### Choosing the strain along [001] under uniaxial stress that gives ZrCo2Si2 (I4/mmm) a wanted density

This search concerns ZrCo2Si2 (I4/mmm) and its density. The target is 6.462 g/cm³, with a tolerance of 0.007 g/cm³. The setting to vary is the strain along [001] under uniaxial stress, and the runs use PBE in VASP 6.6.1. The only settings that can be computed are -1.5, 0, +1.5 and +3 %.

A first calculation at 0 % yields 6.506 g/cm³.

The current value is too high. From physics, stretching a crystal usually lowers its density. The search therefore moves to +3 %. This run gives 6.413 g/cm³.

A linear estimate from the last two runs puts the target near +1.4 %. The closest setting that can be used is +1.5 %. The run there gives 6.462 g/cm³.

The result falls inside the tolerance. The search is complete.

The runs described above are summarized in the next table. Their order is the order in which they were made.

```
strain (%)  density (g/cm³)
0                     6.506
3                     6.413
1.5                   6.462
```